**A search among crystals of two elements for a chosen shear modulus**

Among 11 crystals of two elements, which one has a shear modulus of 143 GPa to within 5 GPa? We calculate the shear modulus with RPBE in VASP, taking one candidate at a time.

For each candidate, the formation energy is already known from earlier calculations, and we list it below.

| candidate | structure | formation energy (eV/atom) |
|---|---|---|
| AlP | zinc blende | -0.63 |
| LiGa2 | fluorite | -0.02 |
| InP | zinc blende | -0.23 |
| TiN | rock salt | -1.54 |
| ScN | rock salt | -1.74 |
| HfN | rock salt | -1.56 |
| CrN | rock salt | -0.23 |
| SnO2 | rutile | -1.50 |
| PbTe | rock salt | -0.43 |
| Si3Sn5 | P-43m | 0.15 |
| GaP | zinc blende | -0.41 |

The search is guided by a trend seen in earlier results for crystals of two elements, namely that those with a higher formation energy mostly have a lower shear modulus. Starting with PbTe, we obtain a shear modulus of 22 GPa. Too low. Following the rule of thumb, we move to a lower formation energy and calculate ScN (-1.74 eV/atom), which gives 146 GPa. This is close enough to the target of 143 GPa, so this is the crystal we set out to find.